Using r2SCAN in VASP, I looked for the biaxial strain in the (001) plane at which the density of Si4SnC (Imm2) equals 3.680 g/cm³ to within 0.007 g/cm³. Only the following settings could be computed: -3.6, -2.4, -1.2 and 0 %.

I began with 0 %, which gives 3.633 g/cm³.

So far the value was too low. It is well established that stretching a crystal usually lowers its density, so the next setting to try was −1.2 %, and it gave 3.683 g/cm³.

That result lies within the tolerance, so two runs were all it took.

Interpolated between the runs, the point of exactly 3.680 g/cm³ comes at about −1.13 %.